The task is to find, among 13 crystals that contain oxygen, one whose bulk modulus equals 108 GPa within 4 GPa. Calculations with MACE-MPA-0 in MACE are done one candidate at a time. The formation energy of each candidate is known from earlier calculations. The values are listed below.

```
candidate           formation energy (eV/atom)
HfSi2GeO8 (Cmm2)                         -2.66
Mg5ZnO6 (P4/mmm)                         -2.60
Mg2Zn9SnO12 (P31m)                       -1.70
SrCaRh3O8 (R3m)                          -1.62
TiCdSeO2 (P4/mmm)                        -1.70
ZnAg2O2 (P2_1/c)                         -0.63
MgZnCu2O4 (Pm)                           -1.33
CuSnO2 (Pm)                              -0.99
LaAl2BiO6 (R3)                           -2.84
SiPb6O8 (F-43m)                          -1.62
MgBe3O4 (Cm)                             -2.72
La5YO9 (R3)                              -3.60
LuIn2BiO6 (P-3m1)                        -2.13
```

We draw on earlier results for crystals that contain oxygen. In these, a higher formation energy usually comes with a lower bulk modulus. The search is guided accordingly.

We begin with LuIn2BiO6. The result is 142 GPa. The value is too high. A higher formation energy is called for, so SrCaRh3O8 comes next (-1.62 eV/atom). The result is 107 GPa. The search is complete after two runs. This is the crystal sought.